Finding the number of layers that gives GeSe (Pnma) a set minimum direct gap

At which number of layers does GeSe (Pnma) reach a minimum direct gap of 1.143 eV, within 0.007 eV? r2SCAN calculations in GPAW answer this. Before these calculations, the structures were relaxed using rev-vdW-DF2. The search is restricted to the settings 1, 2, 3 and 4 layers.

First, at 2 layers, the result is 1.216 eV. Too high, and one run shows no direction, so a second run follows at 3 layers: 1.160 eV. The trend is right but too small, so 4 layers follows and gives 1.141 eV. The target of 1.143 eV is met within the tolerance, and the search stops here.